Goal for Zr3HfO8 (P-4m2): find the strain along [001] under uniaxial stress that gives a mean nearest-neighbour distance of 2.0715 Å, to within 0.0008 Å. Runs are done in UPET 0.3.1 at the PET-OMat-S level. Runs can be done only at 0, +1.2, +2.4 and +3.6 %.

First run at 0 %: 2.0738 Å. Too high on the first run, which already used an extreme setting. The remaining choices all lie on one side. Trying +1.2 %: 2.0696 Å. No setting meets the tolerance. The target of 2.0715 Å lies between the results of 0 % and +1.2 %, which are neighbours, but neither is close enough. Closest is +1.2 %, at 2.0696 Å. A straight line between the two results reaches the target at about +0.7 %.